# Searching over the share of Co replaced by Ni for a wanted lattice parameter a of Fe3Co5 (Amm2)

Which share of Co replaced by Ni gives Fe3Co5 (Amm2) a lattice parameter a of 4.041 Å? A result within 0.002 Å counts as a hit. Runs are made with PET-OMat-S in UPET 0.3.1. The calculations can be done only at 0, 20, 60, 80 and 100 %.

The first setting tried is 20 %. It yields 4.027 Å. The value is too low. To find the direction, we try 0 %. This gives 4.040 Å. The run at 0 % gives 4.040 Å. That is close enough to 4.041 Å. We needed two runs in total.